Using PBEsol in Quantum ESPRESSO, I went through 13 crystals of space group R3m one at a time to find one with a density of 3.66 g/cm³, allowing 0.20 g/cm³. The table below gives the known mean atomic mass of each candidate.

```
candidate   mean atomic mass (u)
CdPbSeS                   107.66
SiC3                       16.03
Cs2CdSeSO6                 53.20
MgAlInO4                   32.87
SiGe                       50.36
KTiPCl                     38.35
Al2O3                      20.39
BaHfN2                     85.96
Mg3HgTe4                   97.99
BaMgTi2O6                  35.34
ZrTiN2                     41.78
KSe3Cl                     62.29
GaAlP2                     39.66
```

Among crystals of space group R3m, earlier results showed mean atomic mass and density mostly rising together: a higher mean atomic mass usually meant a higher density. This guided the choice. I started with SiC3, which gave 3.31 g/cm³. That was too low, so I took a crystal with a higher mean atomic mass next: MgAlInO4, with a mean atomic mass of 32.87 u. It gave 4.89 g/cm³. Joining the last two results with a straight line gave about 19.76 u for the mean atomic mass needed. I picked Al2O3 (20.39 u), the nearest one left, and got 3.74 g/cm³. Since that was close enough to 3.66 g/cm³, this crystal was the one sought.